The task is to locate the pressure at which AlB3N4 (Pmm2) reaches a band gap of 4.82 eV, with a tolerance of 0.02 eV. Calculations were done with GLLB-SC in GPAW 26.7.0. Before these calculations, all structures were relaxed using PBE+D3(BJ). Runs are available only at 0, 0.5, 1, 1.5 and 2 GPa.

First, at 0.5 GPa: 4.76 eV.

That is too low, and one run does not show which way to go. A second run at 0 GPa gives 4.85 eV. Between 0 GPa and 0.5 GPa, which are adjacent settings, the results straddle the target of 4.82 eV. Neither falls within tolerance, so the search stops with no setting found. 0 GPa comes closest with 4.85 eV, and a straight line between the two results gives roughly 0.17 GPa.